Which of these 10 crystals of space group P6_3/mmc has a volume per atom of 22.42 Å³, within 0.70 Å³? The volume per atom is calculated with PBE in VASP 6.6.1, one candidate at a time.

Each candidate's mean atomic mass is already available, as listed here.

| candidate | mean atomic mass (u) |
|---|---|
| DyBe | 85.8 |
| Sr3Ta | 111.0 |
| Sb2Se3 | 96.1 |
| In2Ge | 100.8 |
| Ta3Cd | 163.8 |
| Ru2SiGe3 | 74.7 |
| SbC2 | 48.6 |
| Sc3Ta | 79.0 |
| Ti2H | 32.2 |
| Li3B | 7.9 |

Among crystals of space group P6_3/mmc, a higher mean atomic mass has mostly gone with a larger volume per atom in earlier results. That is a useful guide for picking the next candidate.

Starting with Li3B, the calculation gives 11.86 Å³. That is below the target. Next comes Ru2SiGe3, with a higher mean atomic mass of 74.7 u, and it gives 18.51 Å³. A straight line through the last two results puts the target at a mean atomic mass of about 114.0 u. Of the candidates left, Sr3Ta comes nearest, at 111.0 u, and gives 37.54 Å³. A linear estimate based on the last two results gives a mean atomic mass of about 82.2 u. Since Sc3Ta is nearest among those left, at 79.0 u, it is calculated next and gives 22.10 Å³. That matches 22.42 Å³ within the tolerance, so this crystal is the one sought, found after four runs.